**Locating a prescribed mean nearest-neighbour distance within crystals of space group Pnnm**

We seek, among 10 crystals of space group Pnnm, a crystal whose mean nearest-neighbour distance is 2.427 Å, to within 0.040 Å. Candidates are calculated one after another with PBEsol in VASP. For each candidate, the mean atomic mass is known in advance, as listed below.

```
candidate  mean atomic mass (u)
WSb2                        142
MnO2                         29
AgAuSn2                     136
MgCl2                        32
OsSe2                       116
GaSe                         74
Mg2AsO5                      25
In4Se3                       99
PdBi2                       175
Fe2C                         41
```

Among crystals of space group Pnnm, a higher mean atomic mass has mostly gone with a larger mean nearest-neighbour distance in earlier results. The search uses this to choose among the candidates.

A first calculation for Mg2AsO5 gives a mean nearest-neighbour distance of 1.808 Å.

Since the value is too low, the next candidate should have a higher mean atomic mass. For In4Se3 (99 u), the result is 2.720 Å.

The straight line through the previous two results points to a mean atomic mass of about 75 u. The nearest candidate left is GaSe, whose mean atomic mass is 74 u. The result is 2.451 Å.

This lies within the tolerance. This crystal is the one that was sought.